Target: a band gap of 1.037 eV within 0.070 eV, among 14 sheets that contain indium. Each candidate is calculated in turn with PBE+D3(BJ) in the unnamed code. The mean nearest-neighbour distance of each candidate is known from earlier calculations:

| candidate | form | mean nearest-neighbour distance (Å) |
|---|---|---|
| Ga4In2SeS5 | 2 layers | 2.405 |
| In6Te2Se3S | 2 layers | 2.657 |
| In3TeSeS | 3 layers | 2.645 |
| In2SeS | 3 layers | 2.598 |
| GaInSeS | 3 layers | 2.507 |
| GaInTeSe | 3 layers | 2.638 |
| InBi2SbTe4S2 | 3 layers | 2.879 |
| GaInSe3 | single layer | 2.504 |
| In2Te3 | single layer | 2.930 |
| GaInTeS | turned 180°, S over a hollow | 2.601 |
| In6TeSe2S3 | single layer | 2.618 |
| GaIn2Se3 | single layer | 2.530 |
| InS | 3 layers | 2.559 |
| In2BiSb | single layer | 3.035 |

In earlier results for sheets that contain indium, the band gap is mostly smaller where the mean nearest-neighbour distance is larger. Candidates are chosen accordingly.

For In6TeSe2S3, the first candidate, the band gap is 1.558 eV.

Since the value is too high, the search moves to a larger mean nearest-neighbour distance: InBi2SbTe4S2 (2.879 Å), giving 0.403 eV.

The result is too low, so In6Te2Se3S follows, with a smaller mean nearest-neighbour distance of 2.657 Å. It yields 1.001 eV.

With the result inside the tolerance of the target, this crystal is the one sought. The search took three runs.